Among 9 crystals of three elements, one with a band gap of 1.77 eV, within 0.07 eV, is sought. Calculations use mBJ in VASP 6.6.1, one candidate per run. Before the calculations, each structure was relaxed with PBE. Known mean atomic mass for all candidates is listed below.

\begin{tabular}{lr}
\hline
candidate & mean atomic mass (u) \\
\hline
CsKF2 (R-3m) & 53 \\
TaNb3P4 (Cm) & 73 \\
In3Sb2As (Imm2) & 110 \\
Sc5AlN6 (R3) & 28 \\
Ag3AsSe3 (R3c) & 91 \\
AlInBi2 (P-4m2) & 140 \\
Zn5Cd2O7 (R3m) & 47 \\
Ag3PO4 (C2/c) & 52 \\
Sc2GeTe4 (I-4m2) & 96 \\
\hline
\end{tabular}

Among crystals of three elements, a higher mean atomic mass has mostly gone with a smaller band gap in earlier results. The search uses this to choose candidates.

Ag3AsSe3 is calculated first and gives 1.19 eV. To raise the value, TaNb3P4 (mean atomic mass 73 u, so lower) is tried: 0.00 eV. TaNb3P4 shifted the value the wrong way. Mean atomic mass does not account for everything here. Zn5Cd2O7 follows, chosen for its lower mean atomic mass of 47 u. Result: 1.63 eV. The result is below target. Next is Sc5AlN6, with a lower mean atomic mass of 28 u, giving 1.80 eV. The target is met within the tolerance, and this crystal ends the search.